The goal is a Fermi velocity of 1.7 ×10⁵ m/s, within 0.1 ×10⁵ m/s, among 12 crystals of the NiAs type. We calculate candidates one by one with PBEsol in SIESTA. We relax the crystal structures with PBE before these calculations.

For each candidate we already know the mean atomic mass, as listed below.

\begin{tabular}{lr}
\hline
candidate & mean atomic mass (u) \\
\hline
ZrGe & 81.93 \\
CrSe & 65.48 \\
LaI & 132.91 \\
CrTe & 89.80 \\
FeSb & 88.80 \\
FeO & 35.92 \\
MnSb & 88.35 \\
HfSi & 103.29 \\
WC & 97.93 \\
TiS & 39.96 \\
CoO & 37.47 \\
CrSb & 86.88 \\
\hline
\end{tabular}

Earlier results for crystals of the NiAs type suggest a rule of thumb. If the mean atomic mass is higher, the Fermi velocity is mostly higher as well, and this steers the search. We start with MnSb, which gives 3.8 ×10⁵ m/s. This is too high, so we move to a crystal with a lower mean atomic mass: CoO, with 37.47 u. It gives 1.6 ×10⁵ m/s. This crystal matches the target of 1.7 ×10⁵ m/s, and the search ends.